Which of 12 crystals of three elements has a minimum direct gap of 0.43 eV, to within 0.08 eV? The minimum direct gap is calculated with BLYP in VASP, one candidate at a time. The crystal structures had been relaxed beforehand with HSE06. The known mean atomic masses of the candidates are these.

```json
[
  {"candidate": "Ge2Bi2Te5", "structure": "Cm", "mean atomic mass (u)": 133.5},
  {"candidate": "Ge2Bi2S5", "structure": "Cm", "mean atomic mass (u)": 80.4},
  {"candidate": "Ba4CdO5", "structure": "I4/m", "mean atomic mass (u)": 74.2},
  {"candidate": "Ba4MgO5", "structure": "I4/m", "mean atomic mass (u)": 65.4},
  {"candidate": "Ba4CaO5", "structure": "I4/m", "mean atomic mass (u)": 66.9},
  {"candidate": "ZnGeS3", "structure": "R-3", "mean atomic mass (u)": 46.8},
  {"candidate": "Ba4PbO5", "structure": "I4/m", "mean atomic mass (u)": 83.7},
  {"candidate": "Ge2Bi2Se5", "structure": "Cm", "mean atomic mass (u)": 106.5},
  {"candidate": "HfTi3O8", "structure": "Immm", "mean atomic mass (u)": 37.5},
  {"candidate": "GaAlSb2", "structure": "I-42d", "mean atomic mass (u)": 85.1},
  {"candidate": "Ba4SrO5", "structure": "I4/m", "mean atomic mass (u)": 71.7},
  {"candidate": "BaMg2As2", "structure": "P-3m1", "mean atomic mass (u)": 67.2}
]
```

Previous results for crystals of three elements suggest that a higher mean atomic mass generally accompanies a smaller minimum direct gap. The choice of candidate is guided by this. Take Ba4PbO5 first. Its calculated minimum direct gap is 2.73 eV. That is too high, so we turn to a crystal with a higher mean atomic mass: Ge2Bi2Te5, whose mean atomic mass is 133.5 u. It gives 0.42 eV. So this is the crystal we were seeking, and no further candidates need be examined.